**Screening crystals of space group P-42m by lattice parameter a**

I searched 11 crystals of space group P-42m for a lattice parameter a of 5.6999 Å, allowing 0.0500 Å. The calculations were made with PET-OMAD-S+D3(BJ) in UPET, one candidate after another.

For all candidates the mean atomic mass was already available, as follows:

| candidate | mean atomic mass (u) |
|---|---|
| Al2GaInN4 | 37 |
| ScAl2GaN4 | 28 |
| In4SbAs2P | 95 |
| Ga4SbAs2P | 73 |
| YAl2GaN4 | 34 |
| YScAl2N4 | 30 |
| ScAl2BN4 | 21 |
| Sc2GaInN4 | 41 |
| Al4SbAs2P | 51 |
| ScAl2InN4 | 34 |
| Y2GaInN4 | 52 |

The search was guided by a trend seen in earlier results for crystals of space group P-42m, namely that a higher mean atomic mass mostly comes with a larger lattice parameter a. The search began with Y2GaInN4, which gave 5.0137 Å. That is too low, so I took a crystal with a higher mean atomic mass next: Ga4SbAs2P, with a mean atomic mass of 73 u. It gave 5.6608 Å. That result identifies the crystal I was looking for, and no further candidates were examined.